This section looks for the thickness of a film with (11-20) faces at which the minimum direct gap of MgCdSeS (P3m1) is 2.312 eV, within 0.020 eV. All runs use RPBE+D3 in GPAW. Relaxation of the structures had been done with r2SCAN in advance. Calculations can be carried out only at the following settings: 6.2, 8.3, 10.4 and 12.5 Å.

Starting at 10.4 Å, the result is 2.107 eV.

To find the direction, a second run is made at 12.5 Å, because the first value is too low. The result is 2.014 eV.

This moved away from the target, so 6.2 Å, on the other side, is tried next and gives 2.413 eV.

The target lies between the results at 6.2 Å and 10.4 Å, so the next run is at 8.3 Å, between the two. It gives 2.300 eV.

This is within the tolerance of the target, and the search ends.